## Screening crystals that contain oxygen for a target minimum direct gap

This memo tracks a search over 9 crystals that contain oxygen. Target minimum direct gap: 1.70 eV, within 0.10 eV. Runs use LDA in FLEUR MaX-R8.1, one crystal at a time. The input structures had already been relaxed using HSE06.

Known mean atomic mass for all candidates:

```json
[
  {"candidate": "WO3 (P6/mmm)", "mean atomic mass (u)": 58.0},
  {"candidate": "CaSiO3 (cubic perovskite)", "mean atomic mass (u)": 23.2},
  {"candidate": "HfTiO4 (I4_1md)", "mean atomic mass (u)": 48.4},
  {"candidate": "Li3NbO4 (I-43m)", "mean atomic mass (u)": 22.2},
  {"candidate": "Li3BiO4 (I-43m)", "mean atomic mass (u)": 36.7},
  {"candidate": "ZrO2 (P4_2/nmc)", "mean atomic mass (u)": 41.1},
  {"candidate": "Ba2TaAsO6 (Fm-3m)", "mean atomic mass (u)": 62.7},
  {"candidate": "MgSiO3 (Cmcm)", "mean atomic mass (u)": 20.1},
  {"candidate": "In2O3 (R-3c)", "mean atomic mass (u)": 55.5}
]
```

The choice follows a trend seen in earlier results. For crystals that contain oxygen, those with a higher mean atomic mass mostly have a smaller minimum direct gap. We start with CaSiO3. Result: 4.98 eV. Too high. Next is a crystal with a higher mean atomic mass: In2O3, at 55.5 u. It gives 1.16 eV. A straight line through the last two results puts the target at a mean atomic mass of about 50.9 u. Of those left, HfTiO4 comes nearest (48.4 u). It gives 2.54 eV. Search closed. Based on the results so far and the search rule, the target crystal should have a mean atomic mass between 48.4 u and 55.5 u. No untried candidate falls in that range. The closest result was that of In2O3, at 1.16 eV.